Among 15 films with (0001) faces, the aim is one with a work function of 5.0 eV, within 0.1 eV. Candidates are calculated one after another with PBE in Quantum ESPRESSO 7.5.

Below is the mean nearest-neighbour distance of each candidate, taken from earlier calculations.

```
candidate      crystal structure                     film  mean nearest-neighbour distance (Å)
Mg2MnAu(0001)                  –   8 Å, Mn at the surface                               2.7133
LaSc2(0001)                    –   9 Å, Sc at the surface                               3.4368
FeCo2(0001)            CdI2 type                   12.3 Å                               2.4946
Nb3Te4(0001)              P6_3/m                    7.3 Å                               2.7273
WPb2(0001)                P6_222                   12.7 Å                               2.9085
ZnHg2(0001)                    –   7 Å, Hg at the surface                               2.6325
Cu3Sn(0001)             P6_3/mmc                    8.6 Å                               2.6410
LiMg2(0001)             P6_3/mmc                   22.7 Å                               3.0783
Pt2Si3(0001)            P6_3/mmc                   18.1 Å                               2.4579
Cd2Pb3(0001)                   –  15 Å, Cd at the surface                               3.4559
Sn3N4(0001)               P6_3/m                    8.7 Å                               2.0312
CuRh(0001)                     –   8 Å, Rh at the surface                               2.5234
In3Pd2(0001)               P-3m1                   11.3 Å                               2.7852
Tc(0001)                     hcp                    4.4 Å                               2.5436
Rh2S3(0001)                 R-3c                    5.3 Å                               2.2385
```

Earlier results for films with (0001) faces point to a rule that holds for most of them: a larger mean nearest-neighbour distance goes with a smaller work function. The candidates were picked on that basis.

WPb2(0001) comes first. The calculation gives 4.1 eV. That is too low, so the next candidate has a smaller mean nearest-neighbour distance: Pt2Si3(0001), at 2.4579 Å. It gives 4.3 eV. The result is below the target, so I took Sn3N4(0001), with a smaller mean nearest-neighbour distance of 2.0312 Å. It gives 5.7 eV. A straight line through the last two results puts the target at a mean nearest-neighbour distance of about 2.2445 Å. Of those left, Rh2S3(0001) comes nearest (2.2385 Å), and it gives 5.0 eV. This is the crystal I was looking for, so the search ends here.